**Tuning the density of ZrTiCN (R3m) by strain along [1-100] under uniaxial stress**

The aim is the strain along [1-100] under uniaxial stress that brings the density of ZrTiCN (R3m) to 6.35 g/cm³ within 0.01 g/cm³. The calculations use PET-OMAD-S in UPET. Calculations are available only at -2.4, -1.6, -0.8 and 0 %.

A first run at -1.6 % returns 6.32 g/cm³.
The value so far is too low. Since stretching a crystal usually lowers its density, the next run used -2.4 %, which gave 6.35 g/cm³.
This result lies within the tolerance, which ends the search after two runs.